# SiO2 (rutile): determination of the share of Si replaced by Hf that yields a specified lattice parameter a

The aim is to find the share of Si replaced by Hf at which the lattice parameter a of SiO2 (rutile) reaches 4.809 Å, within 0.030 Å. This is determined by calculations with PBEsol in Quantum ESPRESSO 7.5. Of all conceivable settings, runs are possible only at 0, 25, 50, 75 and 100 %.

At 25 %, the first calculation yielded 4.372 Å.
As the result lies below the target and the trend is not yet known, a second point was calculated at 0 %, with the result 4.196 Å.
The last step went the wrong way, so the next run was placed on the other side, at 50 %. It gave 4.521 Å.
A straight line through the last two runs reaches the target at about 94 %. The nearest available setting, 100 %, gave 4.825 Å.
The target of 4.809 Å is thereby met within the tolerance, and the search was stopped.